This search asks at which biaxial strain in the (100) plane the mean nearest-neighbour distance of MgGeO3 (Cmcm) reaches 1.920 Å, within 0.001 Å. r2SCAN calculations in the unnamed code answer it. The data set contains runs at -1, -0.5, 0, +0.5 and +1 % only.

We start at 0 % and obtain 1.929 Å.

The current value is too high, and stretching a crystal usually moves its atoms apart. The search therefore continues with -0.5 %, where it finds 1.924 Å.

From a linear estimate through the last two points, the target lies near -0.90 %. We take -1 %, the nearest setting, and get 1.920 Å.

This value falls within the tolerance of the target, so the search ends here after three runs.